# Searching among crystals of three elements for a crystal with a chosen formation energy

Calculations at the PBE+U level in VASP are used here to find, one by one, which of 10 crystals of three elements has a formation energy of -2.054 eV/atom, within 0.090 eV/atom. Each candidate's volume per atom, taken from earlier calculations, appears in the following table.

```
candidate            volume per atom (Å³)
MnAg3F6 (R-3)                       15.87
Gd2Ni8P (Amm2)                      14.02
TbNi2O4 (Cmcm)                      10.71
MnAu2F8 (P2_1/c)                    16.38
RbVO3 (Pbcm)                        18.64
EuAl8Ga4 (I4/mmm)                   18.84
V7MnO12 (R-3)                       10.64
Eu2InSi2 (P4/mbm)                   25.44
GdZn9Ag2 (P6_3/mmc)                 16.59
MnCu2F8 (P2_1/c)                    12.18
```

Among crystals of three elements, a larger volume per atom has mostly gone with a higher formation energy in earlier results, and the choice here follows this. The search begins with V7MnO12, which gives -2.309 eV/atom. Since the result is too low, MnCu2F8 is chosen next for its larger volume per atom of 12.18 Å³, and it gives -2.087 eV/atom. With -2.087 eV/atom, MnCu2F8 meets the target after two runs.